Setting the share of W replaced by Nb for a target mean nearest-neighbour distance in Ta3W5 (Pmmm)

Which share of W replaced by Nb brings the mean nearest-neighbour distance of Ta3W5 (Pmmm) to 2.7596 Å, give or take 0.0030 Å? Runs with PBEsol in GPAW settle it. The available runs cover 0, 20, 60, 80 and 100 % and nothing in between.

The first run, at 60 %, gives 2.7965 Å.

To see which way the value moves after a first result that is too high, we add a run at 0 % and obtain 2.7521 Å.

The results at 0 % and 60 % bracket the target. A run at 20 %, between them, yields 2.7603 Å.

This result falls inside the tolerance, and the search stops here.